Using WC in Quantum ESPRESSO 7.5, we look for the biaxial strain in the (0001) plane that brings the Fermi velocity of Co3Pd (R-3m) to 2.981 ×10⁵ m/s, within 0.009 ×10⁵ m/s. All crystal structures had been relaxed with PBE before these calculations were run. Now, runs can be done at -2.25, -1.5, -0.75 and 0 %, but not at any other setting.

The first run is at -0.75 %, and it comes out at 2.920 ×10⁵ m/s. We're too low, and we need a second point to see the trend, so we run at 0 %. The result is 2.872 ×10⁵ m/s. A straight line through the last two runs reaches the target at about -1.70 %. The nearest setting we can use is -1.5 %, and it gives 2.977 ×10⁵ m/s. So we have hit the target of 2.981 ×10⁵ m/s within the tolerance, and it took three runs in total.